The aim is a mean nearest-neighbour distance of 2.627 Å (tolerance 0.001 Å) for ZnTe (P6_3mc), to be reached by adjusting the biaxial strain in the (0001) plane. All runs are carried out with GPAW at the PBEsol level. The available settings are restricted to -1, 0, +1 and +2 %.

The search is begun at -1 %, where 2.606 Å is found. A value that is too low has been obtained up to this point. Given that stretching a crystal usually moves its atoms apart, the next run is made at 0 %. The result is 2.619 Å. The last two runs, joined by a straight line, put the target at roughly +0.6 %. The run is made at +1 %, the nearest available setting, and gives 2.627 Å. The tolerance is met, and no further runs are needed. In all, three runs were made.